Adjusting strain along [11-20] under uniaxial stress to reach a target uniaxial stress for In4As3P (R3m)

I want the strain along [11-20] under uniaxial stress that brings the uniaxial stress of In4As3P (R3m) to -1.2 GPa, within 0.1 GPa, and I find it through GFN1-xTB calculations in tblite 0.8.0. Calculations can be run at -2.4, -1.2, +1.2 and +2.4 %, but not at values in between or beyond these.

I start at +1.2 %, which gives 0.6 GPa.

So far the result has been too high. More stretching needs more tensile stress, which is why I chose -1.2 % for the next run. The result was -0.6 GPa.

Drawing a straight line through the last two points, I expect the target at about -2.4 %. The run at -2.4 %, the nearest setting, gives -1.2 GPa.

The search is complete after three runs, as the result falls within the tolerance.

The following table gives the complete sequence of runs, in the order I ran them.

| strain (%) | uniaxial stress (GPa) |
|---|---|
| 1.2 | 0.6 |
| -1.2 | -0.6 |
| -2.4 | -1.2 |